Question: at which share of Te replaced by S does the longitudinal speed of sound of CdTe (zinc blende) reach 3.769 km/s, within 0.050 km/s? The answer is obtained from PET-OMAD-S calculations in UPET. Calculations are available only at 0, 25, 50, 75 and 100 %.

The search begins at 0 % with a result of 3.187 km/s. Run 1 was placed at a boundary setting and returned a value below the target. All remaining candidates lie on one side of it. The next run, at 25 %, returned 3.248 km/s.

Since the change was in the right sense but too small, 50 % is tried next, giving 3.515 km/s. A straight line through the last two runs reaches the target at about 74 %. The nearest available setting is 75 %, which gives 3.779 km/s. This is within the tolerance of the target, and the search ends.